**Screening crystals that contain gallium for a given minimum direct gap**

Here we search 13 crystals that contain gallium for a minimum direct gap of 0.640 eV within 0.080 eV. We run PBEsol calculations in Elk 10.4.9, one candidate after the other. The structures used here had already been relaxed with another method, PBE. To guide the search we use the mean atomic mass, already known for each candidate and listed below.

| candidate | structure | mean atomic mass (u) |
|---|---|---|
| GaN | zinc blende | 41.9 |
| Zn2GaCuSe4 | I-42m | 72.5 |
| Ga3BAs4 | P-43m | 65.0 |
| AlGaO3 | R-3 | 28.9 |
| Ga3As2P | P3m1 | 65.0 |
| GaN | rock salt | 41.9 |
| Ga3AlAs4 | P-43m | 67.0 |
| Ga4As3P | P-43m | 66.8 |
| Sc3GaN4 | P4/mmm | 32.6 |
| Ga2AsP | P3m1 | 61.3 |
| GaN | NiAs type | 41.9 |
| GaInP2 | R3m | 61.6 |
| NbGaO4 | Cmmm | 37.8 |

Among crystals that contain gallium, a higher mean atomic mass has mostly gone with a smaller minimum direct gap in earlier results. This tells us where to look first.

The first candidate is NbGaO4, and its minimum direct gap comes out as 1.534 eV.

The result is above the target, so the next candidate should have a higher mean atomic mass. We take GaN (zinc blende), whose mean atomic mass is 41.9 u, and get 1.500 eV.

Since we are above the target, we move to a higher mean atomic mass. The candidate is GaInP2 (61.6 u), and it gives 0.462 eV.

Fitting a straight line through the last two points, we aim for a mean atomic mass of about 58.2 u. That leads us to Ga2AsP (61.3 u), which gives 0.638 eV.

This crystal meets the target of 0.640 eV within the tolerance, so it is the one we were looking for. The search took four runs.